This part records a search among 12 crystals that contain antimony for a volume per atom of 25.6 Å³, within 0.8 Å³. Each candidate was calculated on its own with PBE in VASP 6.6.1. The mean atomic mass of each candidate was already known. I list it below.

| candidate | mean atomic mass (u) |
|---|---|
| AlGa2Sb3 (P6_3mc) | 88.62 |
| NaSbO2 (C2/c) | 44.19 |
| GeBiSbTe4 (P2) | 130.54 |
| KCr4Sb12 (Im-3) | 100.48 |
| Al5Bi2Sb3 (R3m) | 91.81 |
| GaPt6Sb (P4/mmm) | 170.25 |
| AlB4Sb3As2 (Imm2) | 58.53 |
| Ni8Pb2Sb (P4/mmm) | 91.43 |
| GaBSbN3 (P3m1) | 40.72 |
| CoSbO3 (R3) | 45.74 |
| Ga2In2SbP3 (R3m) | 72.97 |
| Ni21Sb2C6 (Fm-3m) | 53.38 |

Earlier results show that, among crystals that contain antimony, a higher mean atomic mass mostly goes with a larger volume per atom. This guided which candidate I tried next.

For the first candidate, GaBSbN3, I obtained 11.2 Å³.

That is too low, so I moved to a crystal with a higher mean atomic mass: KCr4Sb12, at 100.48 u. It gave 25.8 Å³.

Since this result is within the tolerance, I stopped here. This is the crystal the search was for.